Finding the strain along [1-100] under uniaxial stress that gives ZrHfS4 (P-3m1) a chosen band gap

We look for the strain along [1-100] under uniaxial stress that brings the band gap of ZrHfS4 (P-3m1) to 1.575 eV within 0.009 eV, using HSE06@PBE in GPAW. The calculations start from structures already relaxed with PBE+D3(BJ). Only -2.4, -1.6, -0.8 and 0 % are available as settings for the runs.

We begin with 0 %. The result is 1.669 eV. The run at the extreme setting returns a value above the target. This leaves settings on one side only, and the next candidate there is −0.8 %. It yields 1.633 eV. A straight line through the last two runs reaches the target at about −2.09 %. The nearest available setting, −2.4 %, gives 1.551 eV. Through the last two results, a straight line hits the target near −1.93 %. At −1.6 %, the nearest setting we can use, we get 1.595 eV. No available setting meets the tolerance. The neighbours −2.4 % and −1.6 % bracket the target 1.575 eV, and −1.6 % comes closest with 1.595 eV. Linear interpolation between them puts the target at about −1.96 %.